## Finding a wanted bulk modulus among crystals of space group P2_1/c that contain oxygen

Here we go through 12 crystals of space group P2_1/c that contain oxygen, calculating the bulk modulus of one at a time with MACE-MPA-0+D3(BJ) in MACE, until one reaches 195.67 GPa within 5.00 GPa.

The table below lists the formation energy of each candidate, taken from earlier calculations.

| candidate | formation energy (eV/atom) |
|---|---|
| La2CdSnO6 | -2.6599 |
| Y2MgZrO6 | -3.5384 |
| TeSeO6 | -0.6906 |
| HfGeO4 | -2.7584 |
| Sr2TaBiO6 | -2.6947 |
| Y2ZrHgO6 | -2.9600 |
| La2ScInO6 | -3.2826 |
| HfO2 | -3.8022 |
| NaTeHO4 | -1.3034 |
| ScTaPb2O6 | -2.5831 |
| CaMgO4 | -2.0566 |
| CaBeO4 | -1.7271 |

For crystals of space group P2_1/c that contain oxygen, earlier results suggest that as the formation energy rises, the bulk modulus tends to fall. That helps in choosing which candidate to try.

1. For TeSeO6, the first candidate, the bulk modulus is 120.57 GPa.
2. This is too low, so we go to a crystal with a lower formation energy: CaBeO4, whose formation energy is -1.7271 eV/atom. It gives 117.84 GPa.
3. The rule of thumb fails for CaBeO4, whose result lies further from the target. So the formation energy is only part of the story, and we go on. Since the value is too low, we move to La2ScInO6, which has a lower formation energy (-3.2826 eV/atom). The result is 157.19 GPa.
4. The result is below the target. Next is HfO2, with a lower formation energy of -3.8022 eV/atom, which gives 194.09 GPa.

So this is the crystal that matches the target of 195.67 GPa, and the search ends.